Selecting from crystals that contain arsenic by density

We look among 9 crystals that contain arsenic for one whose density equals 5.672 g/cm³ to within 0.050 g/cm³. Each candidate in turn receives an LDA calculation in CP2K.

We know the mean atomic mass of all candidates in advance, as the table below shows.

| candidate | mean atomic mass (u) |
|---|---|
| GaTlAsP (R3m) | 95.0 |
| Al3B3AsN5 (Cm) | 21.5 |
| CaAs2O6 (P-31m) | 31.8 |
| Ga2InAs2P (Imm2) | 72.5 |
| Al5Ga3As8 (P3m1) | 59.0 |
| Ga2In4As3P3 (P3m1) | 76.4 |
| Al3InSb2As2 (Pm) | 73.6 |
| AlAs (NiAs type) | 51.0 |
| AlBAs2 (R3m) | 46.9 |

Within crystals that contain arsenic, a crystal with a higher mean atomic mass mostly also has a higher density, according to earlier results. The choice of the next candidate rests on this.

For GaTlAsP, our first candidate, the calculation yields 6.474 g/cm³. This result is too high, so we turn to a crystal with a lower mean atomic mass: Al3InSb2As2, whose mean atomic mass is 73.6 u. It gives 4.624 g/cm³. The value lies below the target. We therefore choose Ga2In4As3P3, with a higher mean atomic mass of 76.4 u, and obtain 5.183 g/cm³. After three runs, the search ends without a match. The results so far, together with the rule that guides the search, place the wanted crystal at a mean atomic mass between 76.4 u and 95.0 u, but none of the untried candidates falls in that range. The closest result belongs to Ga2In4As3P3, at 5.183 g/cm³.